For Cs3I2Br (C2/m), the pressure is to be found at which the mean nearest-neighbour distance equals 3.5353 Å within 0.0200 Å. Runs are made with PBEsol in VASP. Only the settings 0, 1.5, 3 and 6 GPa can be used for runs.

The initial run is carried out at 0 GPa and gives 3.7730 Å. A value that is too high has been obtained up to this point. Given that pressure usually brings the atoms closer together, the next run is made at 1.5 GPa. The result is 3.6674 Å.

A linear estimate from the last two results places the target near 3.4 GPa. The closest setting available is 3 GPa, which yields 3.5936 Å. The change was in the right direction but too small. A run further on, at 6 GPa, gives 3.4898 Å. Between the neighbouring settings 3 GPa and 6 GPa no further setting is available, and the target of 3.5353 Å falls between their results. Neither result is within the tolerance. The best approximation is 3.4898 Å, obtained at 6 GPa. By interpolation along a straight line, the target would be reached at about 4.7 GPa.